**Which biaxial strain in the (001) plane gives ZnSe (zinc blende) the wanted phonon-limited electron mobility at 300 K in the strained plane**

We search for the biaxial strain in the (001) plane that brings the phonon-limited electron mobility at 300 K in the strained plane of ZnSe (zinc blende) to 778 cm²/(V s), allowing 3 cm²/(V s), using PBEsol in Quantum ESPRESSO 7.5. For the mobility, the bands were fitted to HSE06 in VASP, and the electron–phonon couplings come from a GGA in Quantum ESPRESSO. Calculations can be done at -2, -1, 0, +1 and +2 % only, which sets the resolution of the answer.

Starting from 0 %, the calculation returns 798 cm²/(V s).

Too high, but a single run does not tell us the direction. At -2 % the result is 825 cm²/(V s).

Reversing direction, the run at +1 % returns 778 cm²/(V s).

With this, the target is met and the search is complete.